# Crystals of two elements with a given minimum direct gap

Which of 8 crystals of two elements has a minimum direct gap of 0.8 eV, within 0.2 eV? The minimum direct gap is calculated for one candidate at a time with r2SCAN+D3(BJ) in VASP 6.6.1. Structural relaxation preceded the calculations and was done with PBE. The candidates, with their known mean atomic mass:

```
candidate,mean atomic mass (u)
GaN (wurtzite),42
InP (wurtzite),73
In2O3 (R-3c),56
SiO2 (P6_222),20
Al2O3 (R-3c),20
SiO2 (P3_221),20
SnO2 (I4_1/amd),50
In2O3 (Pnma),56
```

The choice is guided by earlier results for crystals of two elements, in which the minimum direct gap is mostly smaller where the mean atomic mass is higher.

The first candidate, SiO2 (P3_221), gives a minimum direct gap of 6.6 eV.

To lower the result, In2O3 (R-3c), with a higher mean atomic mass of 56 u, is calculated next: 1.6 eV.

The value is too high. InP is calculated next, because its mean atomic mass of 73 u is higher. The result is 0.9 eV.

The search ends here, as this crystal fulfils the requirement.